The aim of this series of runs is to find the biaxial strain in the (001) plane at which the minimum direct gap of GaP (zinc blende) reaches 1.54 eV, within 0.03 eV. Each run is a PBE calculation in GPAW 26.7.0. The calculations start from crystal structures that had previously been relaxed with PBEsol. The settings available for runs are -2.4, -1.2, 0, +1.2 and +2.4 %, and each run uses exactly one of them.

The initial run is made at 0 % and gives 1.94 eV. This is too high, and a single run does not show which way to move, so a second run is made at -2.4 %, which gives 2.07 eV. That step moved away from the target. The search therefore turns to the other side, and the run at +1.2 % yields 1.74 eV. From a straight line through the previous two points, the target should lie at about +3.4 %. The run at +2.4 %, the closest setting available, returns 1.55 eV. At +2.4 % the calculation gives 1.55 eV, close enough to 1.54 eV, and the search ends after four runs.